## Finding the share of Se replaced by S that gives Ge2Sb2Se5 (Cm) the right volume per atom

The aim here is to find the share of Se replaced by S at which the volume per atom of Ge2Sb2Se5 (Cm) reaches 22.430 Å³, within 0.100 Å³. Calculations with LDA in VASP provide the answer. Runs are available at 0, 40, 60, 80 and 100 % and at no other settings.

A first calculation at 40 % yields 23.518 Å³. Too high, then. With just one result there is no telling which way to turn, so the search tries 0 % next and obtains 24.575 Å³. A linear estimate from the last two runs points to roughly 81 %, so the next run uses the nearest available setting, 80 %, and yields 22.439 Å³. The result sits close enough to the target to count as a hit, and the search finishes after three runs.

Taken together, the calculations described so far appear in the following table in the order in which they were run.

```
share replaced (%)	volume per atom (Å³)
40	23.518
0	24.575
80	22.439
```